The aim here is to find the thickness of a film with (100) faces at which SiGeN2O (P2_1) has a minimum direct gap of 3.63 eV, give or take 0.02 eV. Each run uses r2SCAN in the unnamed code. Runs can be done only at 4.8, 9.5, 14.3 and 19.1 Å, and at no other settings.

Run one is at 4.8 Å and comes out at 3.42 eV. Run one used an extreme setting, and its value was too low. That leaves settings on one side only, and 9.5 Å comes next, giving 3.63 eV. After two runs, the target is met at 9.5 Å, where the result is 3.63 eV.